**Tuning the volume per atom of PbS (rock salt) by share of Pb replaced by Sr**

Target: a volume per atom of 26.414 Å³ (within 0.050 Å³) for PbS (rock salt). The share of Pb replaced by Sr is varied and each setting is calculated with PBEsol in Quantum ESPRESSO. The entries for this crystal cover 0, 25, 50, 75 and 100 % and no other settings.

The first run, at 0 %, gives 25.630 Å³. Because the first run, at the end of the range, gave too low a value, all remaining candidates lie on one side. The next is 50 %, with a result of 26.056 Å³. A linear estimate through the last two points gives about 92 %, so the next run is at 100 %. It yields 26.573 Å³. Drawing a straight line through the last two runs puts the target near 85 %. The closest available setting is 75 %, which gives 26.302 Å³. Settings 75 % and 100 % are adjacent and their results enclose the target of 26.414 Å³. Neither lies within the tolerance, so the search ends without a match. The nearest result is 26.302 Å³, from 75 %. Interpolating linearly gives about 85 %.